Finding the pressure at which Pb2SeS (R-3m) reaches a target mean nearest-neighbour distance

Which pressure gives Pb2SeS (R-3m) a mean nearest-neighbour distance of 2.903 Å? We accept results within 0.002 Å. The calculations use CP2K 2026.2 with LDA. We can only run the calculation at 0, 0.5, 1 and 2 GPa. No other settings are available.

We begin with 0 GPa and obtain 2.935 Å. The last run gives a value that is too high. The next setting follows from the fact that pressure usually brings the atoms closer together. It is 1 GPa, and it gives 2.919 Å.

We draw a straight line through the last two results. It meets the target near 2.00 GPa. We run at 2 GPa, the closest setting, and get 2.904 Å. This meets the target. The search is over after three runs.